### On the biaxial strain in the (0001) plane required for a given density of GaIn4As2P3 (R3m)

The question considered here is which biaxial strain in the (0001) plane gives GaIn4As2P3 (R3m) a density of 4.91 g/cm³, to within 0.02 g/cm³. It is answered with PET-MAD-S 1.6 calculations carried out in UPET. The set of settings at which calculations were possible is limited to -2.4, -1.2, 0, +1.2 and +2.4 %.

The first calculation, at 0 %, gives 4.99 g/cm³. Given that the present result is too high, and given that stretching a crystal usually lowers its density, the appropriate next setting is +2.4 %. It gives 4.82 g/cm³. A straight line through the preceding two runs meets the target at approximately +1.1 %. Since +1.2 % is the nearest setting available, the calculation is made there, giving 4.90 g/cm³. With this result inside the tolerance, the search is complete after three runs.